GeSiC2 (P-4m2): finding the share of Si replaced by Sn that gives a wanted lattice parameter a

We looked for the share of Si replaced by Sn at which the lattice parameter a of GeSiC2 (P-4m2) comes to 3.279 Å, allowing a tolerance of 0.010 Å. Each run used r2SCAN in the unnamed plane-wave code. Calculations are available only at the following settings: 0, 25, 50, 75 and 100 %.

A first calculation at 75 % yields 3.335 Å. That is too high, and one run alone does not show which way to move, so a second run was made at 100 %. It gives 3.392 Å. A straight line through the last two runs reaches the target at about 50 %. The nearest available setting is 50 %, which gives 3.281 Å. The search is finished: the result lies within the tolerance, reached in three runs.